At what strain along [0001] under uniaxial stress does the density of ScAl2InO6 (R3) come to 5.14 g/cm³, within 0.01 g/cm³? To answer this, we ran calculations with PBE in VASP at a sequence of settings. The set of settings we were able to run comprises -4.5, -3, -1.5 and 0 % and nothing else.

At 0 %, the first calculation returned 4.99 g/cm³.

Since stretching a crystal usually lowers its density, and the value found so far was too low, the search shifted to -1.5 %, where the result was 5.04 g/cm³.

A linear estimate from the latest two points places the target at roughly -4.5 %, and the run at the nearest setting, -4.5 %, returned 5.14 g/cm³.

This brought the search to an end after three runs: the setting -4.5 % gives 5.14 g/cm³, as close to 5.14 g/cm³ as required.